Which of 10 crystals of four elements has an effective electron mass of 0.19 mₑ, within 0.01 mₑ? This is answered by calculating the effective electron mass of one candidate at a time, with optB88-vdW in CP2K. The crystal structures had been relaxed with PBE before these calculations were made.

Listed below is the band gap for each candidate, known from calculations carried out earlier.

| candidate | band gap (eV) |
|---|---|
| KLiTe2H2 (Pm) | 2.194 |
| MgZn3Si4N8 (P1) | 3.361 |
| Al2GaInO6 (R3) | 2.882 |
| Al3Ga3As5N (Pmm2) | 0.481 |
| LuAlHgC2 (P-4m2) | 0.368 |
| Al2GaB2N5 (R3m) | 3.062 |
| Ge2SnTeSe2 (P3m1) | 0.479 |
| Ba2TiSnO6 (P4/mmm) | 1.991 |
| Sc2Ga2InN5 (R-3m) | 0.965 |
| Zn4Cd4SeS7 (P3m1) | 1.032 |

For crystals of four elements, the band gap and the effective electron mass have mostly risen together in earlier results. Those with a larger band gap tend to have a larger effective electron mass, and this guides the choice.

1. For the first candidate, Sc2Ga2InN5, the calculation gives 0.33 mₑ.
2. That is above the target. The next candidate therefore has a smaller band gap: LuAlHgC2, at 0.368 eV, which gives 0.19 mₑ.

This crystal meets the target of 0.19 mₑ, which ends the search.